Question: which of the 8 sheets that contain sulfur has an interlayer binding energy of 0.45 J/m², within 0.01 J/m²? I calculate the interlayer binding energy with r2SCAN+D3(BJ) in VASP, one candidate at a time.

Table of layer spacing for the candidates, taken from earlier calculations:

```
candidate,form,layer spacing (Å)
MoTeS,"parallel, Te over S",7.206
GaInS2,"turned 180°, S over a hollow",7.973
SnSeS,"parallel, Se over S",6.832
TaS2,"parallel, S over a deeper S",5.932
HfSeS,"turned 180°, Se over Hf",6.138
GaInSeS,"parallel, Se over S",8.761
Bi2S3,"parallel, S over S",10.210
GaS,"parallel, S over S",8.414
```

Among sheets that contain sulfur, a larger layer spacing has mostly gone with a lower interlayer binding energy in earlier results, so I let the layer spacing guide my choice.

The first crystal I calculate is GaInSeS, with an interlayer binding energy of 0.16 J/m². Too low, so next a crystal with a smaller layer spacing: TaS2, at 5.932 Å. It gives 0.45 J/m². This crystal meets the target of 0.45 J/m², and the search is over.